The task is to find a crystal with a density of 7.516 g/cm³, within 0.090 g/cm³, among 9 crystals that contain tellurium. Calculations run one by one with r2SCAN+D3(BJ) in the unnamed code. Candidates and their known mean atomic mass:

| candidate | structure | mean atomic mass (u) |
|---|---|---|
| Hf2Te3Se | Cm | 136.5 |
| BeCu2GeTe4 | I-4 | 89.9 |
| Bi4TeSe5 | R3m | 135.8 |
| As3PTe6 | Cm | 102.1 |
| Bi4Te5Se | R3m | 155.3 |
| Pt4Te7S | P3m1 | 142.1 |
| VW3Te4S4 | Pm | 103.4 |
| ZnCd3TeSe3 | R3m | 95.9 |
| Zn4Te2SeS | P3m1 | 78.5 |

Guide for this search: among crystals that contain tellurium, those with a higher mean atomic mass mostly have a higher density. This comes from earlier results.

Candidate 1 is Zn4Te2SeS. The calculated density is 5.349 g/cm³. The value is too low, so the search moves to a higher mean atomic mass. Bi4TeSe5 has 135.8 u, and its result is 7.535 g/cm³. This is the crystal that was looked for. The search ends here.